Using SevenNet-0 in SevenNet, I calculated the Young's modulus for one candidate at a time, to find which of 10 crystals of the NiAs type reaches 127.36 GPa within 10.00 GPa.

The table below lists the volume per atom of each candidate, as known from earlier calculations.

\begin{tabular}{lr}
\hline
candidate & volume per atom (Å³) \\
\hline
RhTe & 20.512 \\
FePd & 13.982 \\
PdTe & 22.244 \\
GaAs & 19.792 \\
NiTe & 18.484 \\
TaC & 11.761 \\
LaAs & 30.022 \\
WN & 10.306 \\
NbN & 10.952 \\
ScTe & 25.603 \\
\hline
\end{tabular}

For crystals of the NiAs type, earlier results indicate that the Young's modulus is mostly lower where the volume per atom is larger. The choice of candidates followed this.

The first calculation, for PdTe, gave 19.17 GPa. This value is too low. A smaller volume per atom was called for, so I chose NiTe, at 18.484 Å³, which gave 33.95 GPa. The result being too low, the next candidate was TaC, which has a smaller volume per atom (11.761 Å³). It gave 330.07 GPa. Since this exceeds the target, I turned to a crystal with a larger volume per atom, namely FePd (13.982 Å³), and obtained 126.40 GPa. This is the crystal I was looking for, so the search ends here.